Calculations with PBEsol in VASP are made for one candidate at a time to find which of 12 crystals of four elements has a minimum direct gap of 2.48 eV to within 0.08 eV. For each candidate, the mean nearest-neighbour distance from earlier calculations is as follows.

```
candidate    structure  mean nearest-neighbour distance (Å)
LuAlGa2Se6          R3                                2.536
Zn2Pb6Se5S3         Pm                                2.674
ZrSiGe2O6         Pmm2                                1.862
Ca4SbPO           I4mm                                2.570
TiGe4SnO8         P2/m                                1.977
La2ZrPbO6       P2_1/c                                2.200
GeSn2Te2S         P3m1                                2.893
Al4Ga2AsP5          Cm                                2.368
Ba2TaBiO6        Fm-3m                                2.229
Y2MgGeO6        P4/mmm                                1.988
VZn2AsO7          C2/m                                1.779
Zn4Pb4SeS7          Cm                                2.429
```

Earlier results for crystals of four elements show that those with a larger mean nearest-neighbour distance mostly have a smaller minimum direct gap. This guides the choice of candidates.

1. The search begins with ZrSiGe2O6, for which the result is 2.23 eV.
2. Below target. The next candidate, VZn2AsO7, has a smaller mean nearest-neighbour distance of 1.779 Å and returns 2.48 eV.

This is the crystal that was looked for, and the search ends.